# The share of O replaced by N at which HfGeO4 (Cmmm) reaches a target distance to the site's neighbours

Calculations with PBE in VASP 6.6.1 were used to find the share of O replaced by N at which HfGeO4 (Cmmm) has a distance to the site's neighbours of 2.075 Å, within 0.003 Å. Runs can be performed at 0, 6.25, 12.5 and 25 %, and at no other setting.

The initial run at 12.5 % resulted in 2.057 Å. The result fell short of the target. A second run at 0 % was needed to see which way to move, and it gave 2.009 Å.

The last change moved away from the target. We therefore turned to 25 %, on the other side, and obtained 2.073 Å. This lies within the tolerance of the target value. No further runs are needed.